**Identification of a crystal with a specified electron affinity among films that contain antimony**

The aim is to identify which of 10 films that contain antimony has an electron affinity of 3.671 eV within 0.030 eV. Candidates are calculated one after another with PBEsol+D3(BJ) in GPAW 26.7.0. The geometries are those obtained from an earlier relaxation with PBEsol.

The following table lists the band gap of every candidate, as known from earlier calculations.

```
candidate             crystal structure                     film  band gap (eV)
In20Sb2As3P15(11-20)                  –  10 Å, Sb at the surface           0.92
Ga4Sb2AsP(11-20)                      –    8 Å, P at the surface           0.85
In2SbP(11-20)                       R3m                    8.8 Å           0.99
Mg4AlSb(11-20)                     R-3m                    4.7 Å           0.40
GaIn2Sb3(100)                     I-4m2                    9.0 Å           0.49
In3SbAsP(010)                      Imm2                    4.4 Å           1.04
AlIn2SbP2(100)                     Imm2                    6.3 Å           0.16
AlGa2SbAs2(010)                    Imm2                   10.3 Å           0.47
Ga3Sb2As(10-10)                       –  11 Å, As at the surface           0.64
Al7Sb2As5(110)                        –  14 Å, Sb at the surface           0.20
```

Candidates are selected using a trend found in earlier results for films that contain antimony: those with a larger band gap mostly have a smaller electron affinity. The first candidate is In20Sb2As3P15(11-20), for which an electron affinity of 4.043 eV is obtained. The last result exceeds the target. A candidate with a larger band gap is therefore calculated: In3SbAsP(010) (1.04 eV), which yields 3.684 eV. This crystal is therefore accepted as the one looked for, and the search is concluded.